### A search of crystals that contain tantalum for a prescribed mean nearest-neighbour distance

Among 12 crystals that contain tantalum, one is sought whose mean nearest-neighbour distance equals 2.705 Å to within 0.030 Å. Candidates are calculated in turn with PET-OMAD-S, using UPET. The following table gives the mean atomic mass of every candidate, which is available beforehand:

| candidate | structure | mean atomic mass (u) |
|---|---|---|
| Zr3Ta2 | P3m1 | 127.1 |
| Ta2Nb3C5 | R-3m | 70.1 |
| Ta2WMo2C5 | P3m1 | 79.8 |
| TiTaMo | Imma | 108.3 |
| TaV2MoC4 | C2/m | 53.4 |
| TaCo2Rh | P4/mmm | 100.4 |
| TaReMoP3 | P-6 | 92.7 |
| TiTaW2Mo4 | P4/mmm | 122.5 |
| TaPdGe | P4/nmm | 120.0 |
| TaSi2C3 | P3m1 | 45.5 |
| Ta2PtRu | I4/mmm | 164.5 |
| Ta3CN2 | Amm2 | 97.1 |

The selection is guided by a trend found earlier for crystals that contain tantalum: those with a higher mean atomic mass tend to have a larger mean nearest-neighbour distance.

The first calculation concerns TaCo2Rh, and the result is 2.597 Å. As the result falls short of the target, the next candidate should have a higher mean atomic mass. TiTaMo, with 108.3 u, gives 2.719 Å. Since this result is within the tolerance, the crystal in question is the one looked for.